The question addressed here is at which biaxial strain in the (0001) plane the band gap of ZrHf2S6 (R-3) comes to 0.73 eV within 0.01 eV. Calculations with PBE+D3(BJ) in VASP provide the answer. Calculations are available only at the settings -1, 0, +1 and +2 %.

At 0 %, the initial run gives 0.78 eV.

The value is above the target, but one result cannot show how the setting should change. A second run at -1 % gives 0.72 eV. This satisfies the tolerance, which concludes the search.